This search looks for the biaxial strain in the (001) plane at which ZrTiO4 (Cmmm) reaches a density of 4.93 g/cm³, within 0.01 g/cm³. I ran the calculations with PET-OMAD-S+D3(BJ) in UPET. Calculations can be carried out at -1, -0.5, 0, +0.5 and +1 % and at no other setting.

The first run, at +1 %, gave 4.89 g/cm³. The last value was too low. Because stretching a crystal usually lowers its density, I chose +0.5 % for the next run, and it gave 4.93 g/cm³. The result lies within the tolerance of the target, so no further runs are needed.